### Choice of a crystal among films with (11-20) faces that contain sulfur by ionisation energy

An ionisation energy of 5.7 eV, within 0.1 eV, is the target for a search among 12 films with (11-20) faces that contain sulfur. The calculations use LDA in VASP 6.6.1, one candidate after another. From earlier calculations, the candidates have the following values of band gap:

| candidate | crystal structure | film | band gap (eV) |
|---|---|---|---|
| MgHgS2(11-20) | R3m | 8.1 Å | 1.678 |
| Zr2HfS6(11-20) | P-3m1 | 7.0 Å | 0.660 |
| MgZn4S5(11-20) | R3m | 7.6 Å | 2.549 |
| CdHgSeS(11-20) | P3m1 | 8.4 Å | 1.198 |
| ZnS(11-20) | R3m | 7.5 Å | 2.629 |
| Mg4Se3S(11-20) | R3m | 10.3 Å | 2.732 |
| NaLuS2(11-20) | R-3m | 5.7 Å | 1.684 |
| CdHgTeS(11-20) | P3m1 | 8.7 Å | 1.022 |
| Hg2TeS(11-20) | R3m | 8.7 Å | 0.615 |
| MgSnSeS(11-20) | R3m | 7.8 Å | 1.218 |
| Zn4SeS3(11-20) | P3m1 | 5.7 Å | 2.616 |
| MgSnTeS(11-20) | R3m | 14.2 Å | 0.906 |

Among films with (11-20) faces that contain sulfur, a larger band gap has mostly gone with a higher ionisation energy in earlier results, and the search uses this as a guide.

For the first candidate, CdHgSeS(11-20), the ionisation energy comes out as 5.9 eV. The result is too high. A crystal with a smaller band gap follows, MgSnTeS(11-20) at 0.906 eV, and gives 4.7 eV. Too low, so the search moves to a larger band gap. The choice is CdHgTeS(11-20), with 1.022 eV, which gives 5.6 eV. The result lies within the tolerance, so this crystal is the one sought. The search took three runs.